# Si8Ge3C5 (Pm): control of the lattice parameter a by variation of the pressure

The question addressed here is which pressure yields a lattice parameter a of 6.47 Å for Si8Ge3C5 (Pm), within 0.01 Å. It is answered by PBEsol calculations in VASP. Runs are possible at 0, 5, 10 and 20 GPa only, and no other settings were considered.

At 0 GPa, a value of 6.54 Å is obtained.
The last value was found to be too high. This points to the side of 10 GPa, because pressure usually shortens the lattice parameters, and a value of 6.42 Å was obtained with that setting.
The last two runs define a straight line that meets the target near 5.8 GPa. The closest setting that can be used is 5 GPa, which gives 6.47 Å.
Since the deviation from 6.47 Å is within the tolerance, this setting was accepted and the search was terminated after three runs.